### Searching crystals of space group P-3m1 for a given Fermi velocity

Here is the search for a Fermi velocity of 1.0 ×10⁵ m/s, within 0.2 ×10⁵ m/s, among 10 crystals of space group P-3m1. Each candidate was calculated in turn with AM05 in VASP 6.6.1. The table gives the mean atomic mass, known beforehand, for each candidate.

\begin{tabular}{lr}
\hline
candidate & mean atomic mass (u) \\
\hline
ZnCoTe2 & 95 \\
ZnGa2Ni & 66 \\
TaMoN2 & 76 \\
WMoN2 & 77 \\
TaNbN2 & 75 \\
NbMnP2 & 52 \\
NbMoN2 & 54 \\
NaVS2 & 35 \\
CuAu2 & 152 \\
CrMoN2 & 44 \\
\hline
\end{tabular}

Earlier results for crystals of space group P-3m1 show that those with a higher mean atomic mass mostly have a higher Fermi velocity as well, so I used that to guide the choice.

1. TaNbN2 came first and gave 4.3 ×10⁵ m/s.
2. That is too high, so the next candidate needed a lower mean atomic mass: NaVS2, with 35 u. It gave 0.9 ×10⁵ m/s.

This one fits, and the search ended after two runs.